Films that contain indium: selection by ionisation energy

For 10 films that contain indium, the question is which one reaches an ionisation energy of 5.17 eV within 0.04 eV. One candidate after another is calculated with PBEsol, using Quantum ESPRESSO 7.5. Values of the band gap, taken from earlier calculations, are shown for every candidate in the table.

```
candidate,crystal structure,film,band gap (eV)
InTe(110),C2/m,12.4 Å,0.2
AlGa2In2P5(010),Cm,4.0 Å,1.9
GaInBAs3(11-20),P3m1,5.8 Å,0.4
InP(110),zinc blende,16.6 Å,0.9
In3As2P(11-20),P3m1,6.4 Å,0.4
InN(11-20),wurtzite,10.6 Å,0.3
Sc5Al3In2N10(11-20),–,"8 Å, In at the surface",0.3
In3As2N(11-20),P3m1,8.1 Å,0.6
AlGaInN3(010),Cm,6.5 Å,1.2
GaInS3(11-20),R3c,12.7 Å,1.4
```

Previous results show a trend within films that contain indium: a larger band gap mostly goes with a higher ionisation energy. The search uses this to choose.

The first candidate is In3As2P(11-20), with a calculated ionisation energy of 5.01 eV.

Because the last result is too low, In3As2N(11-20) is chosen next for its larger band gap, 0.6 eV. It yields 5.05 eV.

From a straight line through the two latest points, a band gap of about 1.2 eV is expected to meet the target. Next comes AlGaInN3(010), whose band gap of 1.2 eV is the closest available, with a result of 5.55 eV.

A straight line through the last two results places the target at a band gap of about 0.7 eV. Of the remaining candidates, InP(110) comes closest (0.9 eV), and it gives 5.17 eV.

In total four runs were needed to find the crystal that was looked for.